The aim is to find the strain along [001] under uniaxial stress for which Nb5Co4W (P4/mmm) has a volume per atom of 14.246 Å³, to within 0.006 Å³. Calculations with SOGGA, carried out in VASP, serve this purpose. Only the settings -0.75, 0, +0.75 and +1.5 % are accessible to calculation.

The search begins at 0 %, where the result is 14.207 Å³. The result so far is too low. The relation that stretching a crystal usually gives it more volume determines the side on which the search continues, and the calculation at +0.75 % yields 14.250 Å³. The value falls within the accepted tolerance, which brings the search to an end after two runs. The exact target of 14.246 Å³ would, according to interpolation between the runs, be attained at about +0.680 %.